# Finding a crystal with a wanted formation energy among crystals of space group P4/m that contain boron

We searched 12 crystals of space group P4/m that contain boron for a formation energy of -0.5435 eV/atom within 0.0200 eV/atom, calculating one candidate at a time with PBEsol in VASP.

Each candidate's volume per atom, from earlier calculations:

| candidate | volume per atom (Å³) |
|---|---|
| MnCr4FeB4 | 8.5 |
| CaZrB4C4 | 9.4 |
| LaScB4C4 | 10.3 |
| HfNb5B4 | 12.7 |
| SrHfB4C4 | 9.8 |
| MnFeW4B4 | 10.4 |
| MnFeMo4B4 | 10.3 |
| SrTiB4C4 | 9.7 |
| CaMnB4C4 | 9.7 |
| LaNdB4C4 | 11.0 |
| SrScB4C4 | 10.2 |
| CaTiB4C4 | 9.1 |

Earlier results for crystals of space group P4/m that contain boron show that those with a larger volume per atom mostly have a lower formation energy, which guides the choice.

The search begins with CaZrB4C4, at -0.3667 eV/atom. Too high. Next is LaNdB4C4, with the larger volume per atom of 11.0 Å³, giving -0.4753 eV/atom. Above the target, hence HfNb5B4 next, whose volume per atom of 12.7 Å³ is larger. Result: -0.6600 eV/atom. No untried candidate has a volume per atom between 11.0 Å³ and 12.7 Å³, the range indicated by the results and the search rule. The search therefore ends after three runs without a match, with LaNdB4C4 closest at -0.4753 eV/atom.